The question was which of 10 crystals that contain sodium has a formation energy of -0.851 eV/atom, within 0.090 eV/atom. The formation energy had to be calculated with PBEsol in the unnamed plane-wave code for one candidate at a time.

The table below lists the mean nearest-neighbour distance of each candidate, as known from earlier calculations.

```
candidate    structure  mean nearest-neighbour distance (Å)
Na2F3             R-3c                                 2.25
BaNa2SiS4        I-42m                                 2.41
NaCuRe2O8          I-4                                 1.80
ThNa2F6          P-62m                                 2.27
NaLiS2        P6_3/mmc                                 2.46
NaLaSn2O6       P4/mmm                                 2.17
NaLi2TaSe3S         Cm                                 2.43
Na2Ag7P3          C2/m                                 2.43
NaH3SeO5            Cc                                 1.38
NaMgF3            Cmcm                                 2.05
```

Earlier results for crystals that contain sodium show that those with a larger mean nearest-neighbour distance mostly have a higher formation energy. I used this to guide the choice of candidates.

Starting with NaCuRe2O8, I obtained a formation energy of -1.505 eV/atom. To bring the value up, the next crystal needed a larger mean nearest-neighbour distance. I took NaMgF3, with 2.05 Å, and the result was -3.205 eV/atom. The value for NaMgF3 departed from the target rather than approaching it. The mean nearest-neighbour distance therefore cannot be all that matters, but the search continued. To bring the value up, the next crystal needed a larger mean nearest-neighbour distance. I took NaLiS2, with 2.46 Å, and the result was -0.856 eV/atom. This is the crystal sought. The search took three runs in total.